For YNi2B2C (I4/mmm), the biaxial strain in the (001) plane giving a product of resistivity and mean free path of 9.65 ×10⁻¹⁶ Ω m², to within 0.03 ×10⁻¹⁶ Ω m², was sought through a series of calculations with PBEsol in VASP. Only the settings -3, -2, -1 and 0 % were open to calculation.

A first calculation at 0 % yielded 10.30 ×10⁻¹⁶ Ω m². At the outermost setting, the first run had returned a value above the target. The search continued on the one remaining side with -1 %, which gave 9.82 ×10⁻¹⁶ Ω m². The direction was right but the step too short, and a run further on, at -2 %, followed, giving 9.81 ×10⁻¹⁶ Ω m². The change was in the right direction but too small. A run further along, at -3 %, gave 9.63 ×10⁻¹⁶ Ω m². This lay within the tolerance, and no further settings were tried.

Each of the runs described above appears in the table below, in the order in which it was made.

| strain (%) | resistivity × mean free path (×10⁻¹⁶ Ω m²) |
|---|---|
| 0 | 10.30 |
| -1 | 9.82 |
| -2 | 9.81 |
| -3 | 9.63 |